Among 10 crystals of space group I-4, which reaches a minimum direct gap of 1.5 eV to within 0.1 eV? Calculations with SIESTA at the PBE+D3 level, one crystal at a time, decide it. From earlier calculations, the candidates have the following volumes per atom:

| candidate | volume per atom (Å³) |
|---|---|
| Ga2CdTe4 | 32.52 |
| Ga2CdSe4 | 26.12 |
| AlGa4As5 | 23.60 |
| AlGa4N5 | 11.46 |
| AlGa4P5 | 20.80 |
| LiH2N | 7.66 |
| Ga5AsP4 | 21.45 |
| Ga2CdS4 | 22.71 |
| AlGa4Sb5 | 29.80 |
| Cu2HgSiSe4 | 23.09 |

Among crystals of space group I-4, a larger volume per atom has mostly gone with a smaller minimum direct gap in earlier results. The choice follows this.

The first candidate is AlGa4Sb5, with a minimum direct gap of 0.2 eV. Too low. Next is AlGa4P5, with the smaller volume per atom of 20.80 Å³, giving 2.1 eV. By a straight line through the last two results, the target lies at a volume per atom of about 23.64 Å³. The closest remaining crystal, AlGa4As5 (23.60 Å³), gives 0.7 eV. A straight line through the last two results puts the target at a volume per atom of about 22.00 Å³. Closest among those left is Ga5AsP4 (21.45 Å³), which gives 1.4 eV. The result is within tolerance, so this is the crystal sought, and the search ends after four runs.